Finding the strain along [0001] under uniaxial stress at which Zn3CdTe4 (P3m1) reaches the wanted band gap

The task is to find the strain along [0001] under uniaxial stress giving Zn3CdTe4 (P3m1) a band gap of 1.276 eV, to within 0.005 eV. Runs are done with r2SCAN in VASP. Structures come from an earlier relaxation with PBE. At present, runs can be done only at 0, +0.5, +1 and +1.5 %.

The first result, at 0 %, is 1.336 eV. Result of the first run: too high, at the end of the range of settings. The search therefore continues on the one remaining side, with +0.5 %, which gives 1.306 eV.

A linear estimate from the last two runs puts the target near +1.00 %. We run at +1 %, the closest available setting, and get 1.273 eV. The result meets the target of 1.276 eV within tolerance, and the search is complete.